## Worked exercise: setting the mean nearest-neighbour distance of Sb4Se3S3 (P2_1/m) through the share of Se replaced by Te

Task: find the share of Se replaced by Te that gave Sb4Se3S3 (P2_1/m) a mean nearest-neighbour distance of 2.6236 Å, to within 0.0050 Å. The calculations were done with MACE-MPA-0+D3(BJ) in MACE. Runs could be carried out only at 0, 16.7, 66.7, 83.3 and 100 %, so the search was restricted to these settings.

Starting at 66.7 %, we found 2.6583 Å. The value was too high. Since one run could not tell us the direction, we tried 100 % next and obtained 2.6949 Å. The linear estimate from the last two runs was about 35 %. The closest setting available was 16.7 %, and it gave 2.6229 Å. With the result inside the tolerance around the target of 2.6236 Å, the search finished after three runs.